Among 10 films with (100) faces, which one has a minimum direct gap of 1.023 eV? The tolerance is 0.100 eV. Candidates are calculated one after another with PBE in VASP. The candidates and their mean nearest-neighbour distances, known from earlier calculations, are shown in the table below.

```
candidate       crystal structure    film  mean nearest-neighbour distance (Å)
Si2CN4(100)                  Aea2  11.1 Å                               1.4868
ZrO2(100)                  Pca2_1   8.0 Å                               2.0189
SrZrO3(100)                  Pnma  11.8 Å                               2.1270
SiGeO4(100)                  Cmmm  12.3 Å                               1.7829
GaIn2As2P(100)              I-4m2   4.2 Å                               2.4904
AlGa4P5(100)                 Imm2   5.8 Å                               2.3592
SnO2(100)                    Pbcn   4.8 Å                               2.0016
HfTiO4(100)                  Pmma   5.9 Å                               1.9187
Ga3In2P5(100)                Imm2   4.0 Å                               2.3578
Ga2SbP(100)                Pmn2_1   4.1 Å                               2.3993
```

Earlier results indicate a rule for films with (100) faces. Those with a larger mean nearest-neighbour distance mostly show a smaller minimum direct gap. The search relies on this rule. Candidate one is HfTiO4(100). Its calculated minimum direct gap is 2.538 eV. The value is above the target. The next candidate needs a larger mean nearest-neighbour distance. AlGa4P5(100) has 2.3592 Å and gives 0.796 eV. The target is estimated at a mean nearest-neighbour distance of about 2.3018 Å by a straight line through the last two points, and Ga3In2P5(100), with 2.3578 Å, is the closest remaining choice. It gives 1.855 eV. After three runs, the screening stops without a suitable crystal. The wanted mean nearest-neighbour distance should lie between 2.3578 Å and 2.3592 Å, given the results and the rule that guided the search. No candidate left to try falls inside this window. The nearest value came from AlGa4P5(100), with 0.796 eV.